# A step-by-step search among crystals that contain molybdenum for a target minimum direct gap

Here is our question. Which of 11 crystals that contain molybdenum has a minimum direct gap of 0.4 eV, within 0.1 eV? We calculate the minimum direct gap for one candidate at a time, using r2SCAN in VASP. Keep in mind how the structures were prepared. They were relaxed earlier with rev-vdW-DF2.

Each candidate has a known mean atomic mass. The following table lists them.

```
candidate,structure,mean atomic mass (u)
WMoTe3S,Imm2,115.8
Mo2SeS3,P3m1,61.2
WMoS4,P-6m2,68.0
W3MoTeSe7,P3m1,110.7
WMo3Te8,P-6m2,124.4
MoO3,Cmcm,36.0
WMoO6,Pmn2_1,47.0
WMoTe2SeS,P3m1,107.7
Mo4Te6SeS,Pm,105.0
WMoO6,Amm2,47.0
MoS2,P6_3/mmc,53.4
```

We can use earlier results for crystals that contain molybdenum. In these, a higher mean atomic mass usually comes with a smaller minimum direct gap. So the mean atomic mass helps us choose.

1. The first candidate is MoS2. Its minimum direct gap comes out as 1.8 eV.
2. This result is too high. So we pick a crystal with a higher mean atomic mass. We choose WMoTe3S, whose mean atomic mass is 115.8 u. It gives 0.4 eV.

Here we have found the crystal we were looking for. No more candidates need checking.